Sought: a crystal among 12 crystals that contain cobalt with a density of 8.821 g/cm³, to within 0.100 g/cm³. Calculations use MEAM in LAMMPS 22 Jul 2025, one candidate after another.

The known mean atomic masses of the candidates are listed below.

```
candidate	structure	mean atomic mass (u)
Fe2CoNi2	Cm	57.6
MnFe2Co2Ni7	Amm2	57.9
MnCoNi6	Amm2	58.3
FeCo9	P-6m2	58.6
MnFe2Co	C2/m	56.4
Co2Pd	CdI2 type	74.8
MnFe3Co2	P4/mmm	56.7
Al4Co3Ni	R3	42.9
Co5Ni4	I4/mmm	58.8
AlCo	Imma	43.0
Fe3Co	Fm-3m	56.6
FeCo	Imma	57.4
```

Among crystals that contain cobalt, a higher mean atomic mass mostly goes with a higher density, according to earlier results. The choice of candidate follows this.

1. Calculated first, Fe3Co gives a density of 8.084 g/cm³.
2. Too low, so the search moves to a higher mean atomic mass. Co5Ni4, at 58.8 u, gives 8.889 g/cm³.

This crystal is the one that was looked for, so the search ends here.